This section looks for the share of La replaced by Lu that brings the electronic permittivity of LaClO (P4/nmm) to 3.693 within 0.030. Each run is a PBE calculation in VASP. You can pick from 0, 25, 50, 75 and 100 %, and no other settings are possible for the runs.

The first setting is 50 %, which gives 4.276. Too high so far. To see which way the value moves, we try 75 % and get 3.866. Still short of the target, though moving the right way. At 100 %, further along, the result is 3.675. This value is close enough to the target, and we stop after three runs. Between the runs, an interpolation puts exactly 3.693 at roughly 97.6 %.